Screening of crystals of space group Pmm2 for a target mean nearest-neighbour distance

The task was to find which of 11 crystals of space group Pmm2 had a mean nearest-neighbour distance of 1.890 Å, within 0.030 Å. The mean nearest-neighbour distance was calculated with PBEsol in SIESTA 5.4.2 for one candidate at a time. For all candidates, the mean atomic mass was already available, as shown in the table.

\begin{tabular}{lr}
\hline
candidate & mean atomic mass (u) \\
\hline
Mn3NiPdPt & 88 \\
In4As3P & 89 \\
Al7GaN8 & 23 \\
LaCoSO2 & 52 \\
BaLaAl2Ge2 & 79 \\
LiNb2AlO6 & 32 \\
Nb4Zn3In6Si3 & 84 \\
TiNbSiGe & 60 \\
AlGaInAs3 & 73 \\
Ba2TaBiO6 & 76 \\
ZrHf2GeO8 & 54 \\
\hline
\end{tabular}

The choice was guided by earlier results for crystals of space group Pmm2, in which a higher mean atomic mass was mostly found together with a larger mean nearest-neighbour distance. I started with BaLaAl2Ge2, which gave 2.778 Å. Since the result was above the target, I moved to a lower mean atomic mass and took Al7GaN8 (23 u). This gave 1.900 Å. Since this was close enough to 1.890 Å, this crystal was the one looked for and the search ended after two runs.